Among 11 crystals of space group F-43m that contain oxygen, which one has a bulk modulus of 142.3 GPa to within 5.0 GPa? I find out by calculating candidates one by one with PBEsol, in the unnamed code.

Earlier calculations give the following values of volume per atom for the candidates.

```
candidate,volume per atom (Å³)
BaSrZrTiO6,13.194
Mg4SiSnO8,10.429
SiGeO4,18.912
SnSiO4,22.370
Na4WMoO8,13.448
BaSrTiNbO6,12.707
SiSn6O8,18.159
Zn4SiSnO8,10.625
SiPb6O8,19.730
HfGeO4,25.258
SiGe6O8,15.842
```

Earlier results for crystals of space group F-43m that contain oxygen show that those with a larger volume per atom mostly have a lower bulk modulus, and I use this to guide the choice. I start with Zn4SiSnO8 and obtain 175.6 GPa. Too high. I therefore pick BaSrZrTiO6, whose volume per atom is larger at 13.194 Å³, and obtain 173.5 GPa. The value exceeds the target. Next comes SiGe6O8, with a larger volume per atom of 15.842 Å³, and it gives 40.9 GPa. A linear estimate from the last two results places the target near a volume per atom of 13.817 Å³. The closest remaining candidate is Na4WMoO8 (13.448 Å³). It gives 55.4 GPa. The search ends without a match. From the results so far and the rule that guided the search, the wanted crystal should have a volume per atom between 13.194 Å³ and 13.448 Å³, but none of the untried candidates falls in that range. The closest result was that of BaSrZrTiO6, at 173.5 GPa.